### Mean nearest-neighbour distance of Si2Sn (I-4m2) as a function of biaxial strain in the (110) plane

Calculations with LDA in CP2K are used to find the biaxial strain in the (110) plane that brings the mean nearest-neighbour distance of Si2Sn (I-4m2) to 2.4682 Å within 0.0020 Å. Calculations are available only at the following settings: -1.6, -0.8, 0, +0.8 and +1.6 %.

The starting point is 0 %. The result there is 2.4602 Å. With the result too low, the next setting is chosen on the side indicated by physics: stretching a crystal usually moves its atoms apart. The run at +1.6 % returns 2.4758 Å.

Drawing a straight line through the two most recent results gives an estimate of about +0.82 %. At +0.8 %, the nearest setting available, the value is 2.4680 Å. This meets the tolerance, and the search is complete after three runs.